I looked for the biaxial strain in the (001) plane at which TaVP2 (C2) has an in-plane stress of −2.371 GPa, allowing 0.400 GPa either way, and used r2SCAN in VASP for every run. The available settings are -1, -0.5, +0.5 and +1 %. No runs are possible between or beyond these values.

I started at +0.5 %, which gave 2.162 GPa. At this point the result was too high. It is known that more stretching needs more tensile stress, and that told me which side to search on. The next setting was −1 %, with a result of −4.658 GPa. A straight line through the last two runs reaches the target at about −0.50 %. The nearest setting available is −0.5 %, and it gave −2.266 GPa. Since this lies within the tolerance, no further runs were needed. The search took three runs in total.

The runs described above appear in the table below, earliest first.

| strain (%) | in-plane stress (GPa) |
|---|---|
| 0.5 | 2.162 |
| −1 | −4.658 |
| −0.5 | −2.266 |